Among 8 crystals of the Cu3Au type, the aim is to find one with a lattice parameter a of 4.897 Å, within 0.030 Å. The lattice parameter a is calculated with PBE+D3(BJ) in CP2K, one candidate at a time. The mean atomic mass is already known for every candidate. The table below lists it.

```
candidate  mean atomic mass (u)
SrPb3                       177
CaPb3                       165
SrGa3                        74
Ag3Au                       130
InAg3                       110
LaPb3                       190
SrSn3                       111
NaPb3                       161
```

The choice among candidates rests on a trend seen earlier for crystals of the Cu3Au type. There, a larger lattice parameter a mostly accompanies a higher mean atomic mass. The calculation begins with InAg3 and yields 4.161 Å. Too low a value calls for a higher mean atomic mass. The candidate LaPb3, with 190 u, is calculated next and gives 4.917 Å. This crystal is therefore the one sought, and the search ends.